The goal is a Fermi velocity of 2.56 ×10⁵ m/s for TiAu (CsCl type), within 0.01 ×10⁵ m/s. We look for the pressure that gives it. The runs use LDA (VWN) in FLEUR MaX-R8.1. One point on the geometry. The structures come from an earlier relaxation with r2SCAN. There are runs at 0, 2.5, 5 and 7.5 GPa. Those are the only settings we can use.

The first run is at 0 GPa. It gives 2.54 ×10⁵ m/s.

At the extreme setting used first, the computed value is too low. The remaining settings lie on a single side, and 2.5 GPa is taken next. It gives 2.56 ×10⁵ m/s.

That result falls inside the tolerance. The search ends here, with two runs in total.